Using MACE-MPA-0+D3(BJ) in MACE, we seek the pressure for which the change in volume per atom of AlGaIn2O6 (R3) comes to -4.08 %, allowing a tolerance of 0.20 %. Runs were possible at 2.5, 5, 7.5 and 10 GPa and at no other settings, which limits the question to these points.

A first calculation at 5 GPa gives -2.78 %. Since the value is too high and one point gives no direction, we try 10 GPa next, which yields -5.25 %. The straight line through the two latest points crosses the target at about 7.6 GPa, and the nearest available setting, 7.5 GPa, yields -4.05 %. This lies within the tolerance, so the search ends here.